### Screening crystals of three elements for a given density

This section looks for a density of 4.60 g/cm³, within 0.20 g/cm³, among 10 crystals of three elements. We compute the density of each candidate separately, with PBEsol in Quantum ESPRESSO. The mean atomic mass of each candidate is already known. The table lists it.

| candidate | structure | mean atomic mass (u) |
|---|---|---|
| FeCoNi | P3m1 | 58 |
| LiCdN | half-Heusler | 44 |
| Hf2Mo3N5 | R-3m | 71 |
| Li2TiO3 | C2/c | 18 |
| HfMoSi | P3m1 | 101 |
| Ag2CO3 | P2_1/m | 46 |
| YNbO4 | C2/c | 41 |
| RbOs2C6 | Fd-3m | 60 |
| K2PtBr4 | P4/mmm | 85 |
| Al5CuAu4 | P-6m2 | 99 |

Among crystals of three elements, earlier results link a higher mean atomic mass to a higher density in most cases. This guides the search. The search begins with Al5CuAu4, which gives a density of 10.27 g/cm³. Since the result is too high, LiCdN comes next. Its mean atomic mass of 44 u is lower. The calculation gives 5.92 g/cm³. The last two results define a straight line. It meets the target at a mean atomic mass of about 27 u. Li2TiO3, at 18 u, is nearest among those left. It yields 3.56 g/cm³. The result is too low. We turn to a higher mean atomic mass and choose YNbO4 (41 u). It yields 5.63 g/cm³. The search ended without a match. The results so far and the search rule place the wanted crystal at a mean atomic mass between 18 u and 41 u. No untried candidate falls in that range. The closest result was that of YNbO4, at 5.63 g/cm³.